We sought the pressure at which the minimum direct gap of NaAuTe4 (P2/c) reaches 1.002 eV, within 0.020 eV, using r2SCAN calculations in VASP 6.6.1. Runs can be carried out only at 0, 2, 4 and 8 GPa, with no intermediate settings.

Starting at 4 GPa, we obtain 0.692 eV.

The result lies below the target. Because the direction of change is not yet known, a second run at 2 GPa was performed, which gives 0.842 eV.

A straight line through the last two runs reaches the target at about -0.1 GPa. The nearest available setting is 0 GPa, which gives 1.014 eV.

This value is within the tolerance, so the search ends after three runs.